This study searches for the share of Zn replaced by Hg that brings the lattice parameter a of ZnTe (zinc blende) to 6.14 Å, to within 0.02 Å, using PBEsol calculations in SIESTA. Only the settings 0, 25, 50, 75 and 100 % were available for the runs.

Starting from 25 %, the first result is 6.23 Å. This is too high, and a single run does not show which direction to go, so a second run is made at 75 %. It gives 6.43 Å.

According to a straight line through the previous two runs, the target lies at about 2 %. At 0 %, the setting closest to this, the calculation gives 6.13 Å. This is within the tolerance of the target, so the search ends here.